Using HSE06@PBE in GPAW, we search for the strain along [100] under uniaxial stress that gives AlB2PN2 (I-4m2) a minimum direct gap of 2.058 eV, within a tolerance of 0.020 eV. For the structures, we relied on a prior relaxation with PBEsol. Keep in mind that the runs are limited to -3.6, -2.4, -1.2 and 0 %.

At -2.4 %, the first result is 1.907 eV.
The value is too low, and one run alone does not show the direction, so we add a run at 0 %. Result: 2.172 eV.
A straight line through the last two runs reaches the target at about -1.0 %. The nearest available setting is -1.2 %, and it gives 2.055 eV.
This is within the tolerance, and no further runs are needed.